Among 12 crystals of four elements, one with a formation energy of −1.556 eV/atom within 0.050 eV/atom is sought. Each candidate is calculated separately using PBEsol in GPAW 26.7.0. Each candidate is listed below with its known mean atomic mass.

| candidate | structure | mean atomic mass (u) |
|---|---|---|
| Zn4AuPd2Pt | Pmmm | 108.3 |
| ZrTiMo4N6 | P-3m1 | 50.6 |
| Zr2NbRuN4 | Cmmm | 54.1 |
| Rb2B2SeS5 | P2_1 | 43.2 |
| CoPd5Si2Ge | Amm2 | 80.0 |
| Zn2Cd3Hg3Se8 | Cmm2 | 106.3 |
| AlInCu2O4 | P2/m | 41.6 |
| TiCu2WO6 | R-3 | 45.5 |
| Al2Ga2InSb5 | C2 | 91.7 |
| Hf2CoCuSn2 | P3m1 | 119.5 |
| CaLi3GaTe4 | P-43m | 71.2 |
| Co2NiMo2Si4 | P3m1 | 53.4 |

Among crystals of four elements, a higher mean atomic mass has mostly gone together with a higher formation energy in earlier results, and the choice was made accordingly. Starting with ZrTiMo4N6, the calculated formation energy is −0.932 eV/atom. The result is too high, so a crystal with a lower mean atomic mass is chosen next: AlInCu2O4, with 41.6 u. It gives −1.560 eV/atom. This is the crystal being searched for, and the search ends after two runs.